The task is to find which of 11 crystals of space group Fm-3m comes to a Debye temperature of 406.0 K, allowing 20.0 K. The candidates are calculated with PBEsol in GPAW 26.7.0, one at a time.

For each candidate, the volume per atom has been calculated before, and the values are given in the table below.

| candidate | volume per atom (Å³) |
|---|---|
| CaMnF6 | 16.58 |
| K2NbSbO6 | 12.51 |
| Sr2NbAlO6 | 11.73 |
| Li3P | 13.06 |
| Ba2WMoO6 | 13.05 |
| Ba2TiNbO6 | 13.08 |
| SrTi2PbO6 | 11.97 |
| Rb2BiAsO6 | 13.46 |
| Cs2GaAgF6 | 16.91 |
| Rb2NaYCl6 | 29.31 |
| Cs2InAgBr6 | 32.54 |

Among crystals of space group Fm-3m, the Debye temperature has mostly been found to decrease as the volume per atom becomes larger in earlier results, so this helped decide which candidate to try next.

Starting with Rb2NaYCl6, the Debye temperature comes out as 212.9 K. The value is too low. The next choice is therefore Cs2GaAgF6, which has a smaller volume per atom of 16.91 Å³, and its result is 214.4 K. The result lies below the target, so Sr2NbAlO6 is tried next, as its volume per atom is smaller (11.73 Å³). It gives 656.9 K. A linear estimate points to a volume per atom of about 14.67 Å³. Among the remaining crystals, Rb2BiAsO6 is closest (13.46 Å³). For it, 496.4 K is found. This is too high, so the next candidate has a larger volume per atom: CaMnF6, with 16.58 Å³. It gives 406.8 K. The result is within the tolerance, which means this crystal is the answer, found after five runs.